Setting the volume per atom of Si2SnO6 (C222) by variation of strain along [010] under uniaxial stress

For Si2SnO6 (C222), the strain along [010] under uniaxial stress was sought at which the volume per atom equalled 16.63 Å³ to within 0.01 Å³. The volume per atom was calculated with PET-OMat-S using UPET. Only the settings 0, +1, +2 and +3 % were accessible to the calculations.

The first run, at 0 %, gave 16.51 Å³. The current value was too low, and because stretching a crystal usually gives it more volume, the search turned to the side this implied. At +1 % the result was 16.56 Å³. From a linear estimate based on the last two runs, the target was expected at about +2.4 %. The next run, at +2 %, gave 16.63 Å³. The value was within the tolerance, so the search concluded after three runs.